# Locating the pressure at which NiAs (NiAs type) attains a prescribed lattice parameter a

The question here is at which pressure the lattice parameter a of NiAs (NiAs type) reaches 3.520 Å, within 0.006 Å, and calculations with PBEsol in VASP 6.6.1 are used to answer it. Runs are possible at no settings other than 0, 5, 10 and 15 GPa, so the question can be answered only to within the spacing of this set.

Starting at 0 GPa, one obtains 3.602 Å. It is known that pressure usually shortens the lattice parameters. With the current value too high, this fixes the side on which the search must continue, and the run with 5 GPa returned 3.565 Å.

A straight line through the last two runs reaches the target at about 11.1 GPa. The nearest available setting is 10 GPa, which gives 3.533 Å. Moving on in the same direction, as the last step did not go far enough, we reach 15 GPa, where the calculation gives 3.504 Å. Between 10 GPa and 15 GPa there is no further setting to try, and neither of them brings the result within the tolerance of the target. The closest approach is that of 10 GPa, which gives 3.533 Å. If the result varied linearly between the two, it would reach 3.520 Å at about 12.2 GPa.